The question is which biaxial strain in the (10-10) plane brings the mean nearest-neighbour distance of La4Zr3O12 (R-3) to 2.1591 Å within 0.0004 Å. I calculate this with PBE in VASP. I could only run the calculations at -1.6, -0.8, 0, +0.8 and +1.6 %.

The first run, at 0 %, gives 2.1582 Å. The last result was too low. Since stretching a crystal usually moves its atoms apart, the target lies toward +1.6 %, and that run gave 2.1621 Å. I next take +0.8 %, between 0 % and +1.6 %, since the target lies between their results. This gives 2.1604 Å. The search ends without a match. The target, 2.1591 Å, falls between the results for the neighbouring settings 0 % and +0.8 %, and neither result is within the tolerance. My best run is 0 %, with 2.1582 Å. A linear estimate between the two gives about +0.33 %.